Which of 11 crystals of space group P-6m2 has a volume per atom of 20.1 Å³, within 0.4 Å³? We answer this by calculating the volume per atom of one candidate after another with LDA in SIESTA. For each candidate, the mean atomic mass is available in advance, as listed below.

| candidate | mean atomic mass (u) |
|---|---|
| TaNb2N3 | 68 |
| MgSiN2 | 20 |
| WAsI | 129 |
| ZrMoN2 | 54 |
| Cu2TeSe | 83 |
| WPI | 114 |
| ScGa3C3 | 41 |
| TaNbC2 | 74 |
| WSbI | 144 |
| WSeS | 98 |
| Na2NCl | 24 |

Among crystals of space group P-6m2, a higher mean atomic mass mostly goes with a larger volume per atom, according to earlier results. The search uses this trend. We start with TaNb2N3, which gives 10.5 Å³. Since the result falls short of the target, the next candidate has a higher mean atomic mass. This is WAsI (129 u), which gives 20.7 Å³. The linear estimate from the last two results places the target near a mean atomic mass of 125 u. The closest remaining candidate is WPI, at 114 u, which yields 19.6 Å³. The results indicate that the wanted crystal should have a mean atomic mass between 114 u and 129 u, in line with the rule used to select candidates. None of the candidates not yet computed lies in this range. The closest value obtained was 19.6 Å³, for WPI, with 20.1 Å³ as the target. The search comprised three runs in total.